This search looked among 9 crystals that contain lutetium for one with a maximum atomic spin moment of 6.99 μB, within 0.10 μB. Candidates were calculated one after another using PBE+U in VASP.

The volume per atom of each candidate was known from earlier calculations and is listed below.

| candidate | structure | volume per atom (Å³) |
|---|---|---|
| LuFeO3 | Cc | 12.20 |
| Sr2Lu2Mn4O11 | Cmmm | 12.13 |
| LuZn4FeO7 | P6_3/mmc | 12.53 |
| GdLuNi8B2 | P6/mmm | 12.30 |
| Eu2LuRh2Si3 | Cmcm | 21.26 |
| Lu2MnO4 | P4/ncc | 13.10 |
| LiLuCrO4 | P4/nmm | 11.32 |
| Gd2Lu3Si3 | P6_3/mcm | 24.04 |
| LuScFe2O6 | P1 | 11.81 |

The choice of the next candidate was guided by earlier results for crystals that contain lutetium: in these, a larger volume per atom was mostly found together with a larger maximum atomic spin moment.

The first candidate was Sr2Lu2Mn4O11, with a maximum atomic spin moment of 3.83 μB.

The result was below the target, and the next candidate was chosen with a larger volume per atom. This was Eu2LuRh2Si3 (21.26 Å³), which gave 6.71 μB.

The value fell short of the target, so the search moved to a larger volume per atom, taking Gd2Lu3Si3 (24.04 Å³). It gave 6.99 μB.

The search ended here, since this crystal was the one being looked for.